Among 10 crystals that contain germanium, we are looking for one with an effective electron mass of 0.16 mₑ, within 0.03 mₑ. We compute the effective electron mass for one crystal after another, using r2SCAN in VASP. We start from what earlier calculations tell us about the minimum direct gap of each candidate:

```
candidate	structure	minimum direct gap (eV)
Ti4NiPt3Ge4	R3m	1.3
HfGeO4	Amm2	5.1
GeSnO4	P312	3.2
ZrHfGe2O8	I-4	4.8
Y2Ge2O7	Fd-3m	4.2
Ge4SnC	P2_1	0.7
Zn2SiGeP4	Pc	1.6
Si5Ge7	C2	1.2
CdGe2SnO7	C2	2.7
SiGeO4	Pmma	4.8
```

To choose the next candidate, we lean on earlier results for crystals that contain germanium, which show that those with a larger minimum direct gap mostly have a larger effective electron mass.

We start with CdGe2SnO7, and its effective electron mass comes out as 0.27 mₑ.

The result exceeds the target. The next choice, Ti4NiPt3Ge4, has a smaller minimum direct gap of 1.3 eV and gives 2.24 mₑ.

That went the wrong way: Ti4NiPt3Ge4 took us away from the target. The minimum direct gap is only a rough guide. To bring the result down, we choose a crystal with a smaller minimum direct gap, Ge4SnC at 0.7 eV, which gives 0.08 mₑ.

A straight line through the two latest results crosses the target at a minimum direct gap of about 0.7 eV. So we pick Si5Ge7, with 1.2 eV, and get 0.18 mₑ.

That settles it: this is the crystal we were looking for, found after four runs.